This memo covers a search through 10 crystals of space group Pm for a minimum optical phonon frequency of 124 cm⁻¹, with a tolerance of 4 cm⁻¹. I run PET-OMAD-S+D3(BJ) calculations in UPET on one candidate at a time.

The table below lists the bulk modulus of each candidate from earlier calculations.

\begin{tabular}{lr}
\hline
candidate & bulk modulus (GPa) \\
\hline
Mo4Te5S3 & 67 \\
Si5PbN8 & 161 \\
MgZn2CdSe4 & 58 \\
Mo4Te3Se2S3 & 70 \\
MgZn2CdS4 & 70 \\
Si2GePbO8 & 220 \\
MgZn2CdTe4 & 47 \\
BiSb3Te4Se2 & 47 \\
ZrSi7C8 & 203 \\
Si7GeC8 & 216 \\
\hline
\end{tabular}

Earlier results for crystals of space group Pm show that those with a higher bulk modulus mostly have a higher minimum optical phonon frequency. I used this to guide the choice.

The first candidate is Mo4Te3Se2S3, with a minimum optical phonon frequency of 26 cm⁻¹. Below the target, so next comes Si2GePbO8, whose bulk modulus is higher at 220 GPa. It gives 121 cm⁻¹. That is within tolerance of the target, so this is the crystal the search was for.